Which of 9 crystals that contain indium has a Debye temperature of 395 K, within 10 K? To answer this, the Debye temperature is computed with PBEsol, using Quantum ESPRESSO, for one candidate at a time.

From earlier calculations, the volume per atom is known for every candidate. The values are shown below.

<table>
<tr><th>candidate</th><th>structure</th><th>volume per atom (Å³)</th></tr>
<tr><td>TiInAu</td><td>half-Heusler</td><td>20.37</td></tr>
<tr><td>InPO4</td><td>P3_121</td><td>13.94</td></tr>
<tr><td>AlIn2Sb3</td><td>P3m1</td><td>32.60</td></tr>
<tr><td>YScInN3</td><td>I4mm</td><td>12.75</td></tr>
<tr><td>GaIn3N4</td><td>P-43m</td><td>14.32</td></tr>
<tr><td>ZrInN2</td><td>P4/mmm</td><td>12.43</td></tr>
<tr><td>AlIn4P5</td><td>I-4m2</td><td>24.25</td></tr>
<tr><td>YIn3</td><td>Cu3Au type</td><td>23.77</td></tr>
<tr><td>InB3P4</td><td>I-42m</td><td>14.29</td></tr>
</table>

For crystals that contain indium, earlier results show a general trend: where the volume per atom is larger, the Debye temperature is mostly lower. This trend guides the choice. Starting with YIn3, the search obtains a Debye temperature of 232 K. The result lies below the target, so the search turns to GaIn3N4, whose volume per atom of 14.32 Å³ is smaller. Its calculated value is 412 K. The result lies above the target, so the search turns to TiInAu, whose volume per atom of 20.37 Å³ is larger. Its calculated value is 266 K. The interval from 14.32 Å³ to 20.37 Å³ is where, according to the results and the guiding rule, the volume per atom of the wanted crystal should lie. None of the candidates not yet computed falls inside it, and the search therefore ended without a result. Its closest approach was GaIn3N4, at 412 K.